There are 16 crystals that contain germanium to choose from. The aim is a mean nearest-neighbour distance of 2.4256 Å, within 0.0400 Å. Candidates are calculated one after the other with PBE in Quantum ESPRESSO 7.5.

We already know the mean atomic mass of all candidates. It is listed below.

```
candidate,structure,mean atomic mass (u)
HfNbGe2O8,C222,45
SrGe2,CdI2 type,78
HfSiGe,Fdd2,93
HfSi2GeO8,I-4m2,36
NiPdGe,Amm2,79
SiGe9,R3m,68
MgGeO3,C2/c,29
Si3Ge5Pb2,R3m,86
Si2GeO6,C2,25
SiGeN2O,P2_1,29
Mg2GeSnO4,Pm,38
CsRbGeF6,F-43m,45
Ge2Pb3C,I-4m2,130
GeO2,Pbcn,35
Mg2GeSn2O8,C2/m,37
CoNi3Si2Ge2,Pm,55
```

Earlier results suggest a rule that holds for crystals that contain germanium. Where the mean atomic mass is higher, the mean nearest-neighbour distance is mostly larger as well. We follow this rule in choosing candidates. A first calculation, for Si3Ge5Pb2, gives a mean nearest-neighbour distance of 2.5161 Å. The result lies above the target. We therefore turn to a crystal with a lower mean atomic mass: NiPdGe, at 79 u. Its value is 2.4188 Å. The result matches the target of 2.4256 Å. This crystal is the one sought.